**Mean nearest-neighbour distance of Al2CoRu (P4/mmm) versus shear strain between [110] and [001]: search for a target value**

The mean nearest-neighbour distance of Al2CoRu (P4/mmm) should reach 2.4304 Å, within 0.0040 Å. The shear strain between [110] and [001] needed for this is found by PBEsol calculations in CP2K 2026.2. The available settings are limited to 0, +2.25, +4.5 and +6.75 %.

At 0 %, the first run yields 2.5152 Å.
With the value of the first run too high at the extreme setting, the search can proceed in one direction only. It continues with +2.25 %, giving 2.4864 Å.
A linear estimate from the last two runs gives about +6.6 %. The closest setting available is +6.75 %, which yields 2.4293 Å.
With the target of 2.4304 Å met within tolerance, no further run is needed. The search took three runs.